I searched for the strain along [11-20] under uniaxial stress at which the density of TaPb2BiO6 (R-3) comes to 9.675 g/cm³, with a tolerance of 0.005 g/cm³, running PBE in VASP. Runs are only possible at -2, -1, 0, +1 and +2 %, so I'll stick to those.

First I tried +1 %. That gives 9.600 g/cm³.

The result so far is too low, and stretching a crystal usually lowers its density. That points to 0 %, and the run there gave 9.628 g/cm³.

Fitting a straight line to the last two points puts the target near -1.7 %, so I ran the closest available setting, -2 %, and got 9.675 g/cm³.

That meets the target within the tolerance, after three runs.